Which pressure gives MnFeH2O4 (Pmc2_1) the wanted lattice parameter b

The task is to find the pressure that brings the lattice parameter b of MnFeH2O4 (Pmc2_1) to 4.5031 Å within 0.0040 Å. I use r2SCAN in VASP for each run. For the calculations, I am limited to 0, 2, 4 and 6 GPa.

The first run, at 0 GPa, gives 4.5359 Å.

So far the value is too high. From physics, pressure usually shortens the lattice parameters. I therefore continue with 4 GPa, and the result is 4.4768 Å.

From the last two points, a straight line gives roughly 2.2 GPa. The closest setting I can use is 2 GPa, and it gives 4.5048 Å.

With this I have met the target of 4.5031 Å after three runs.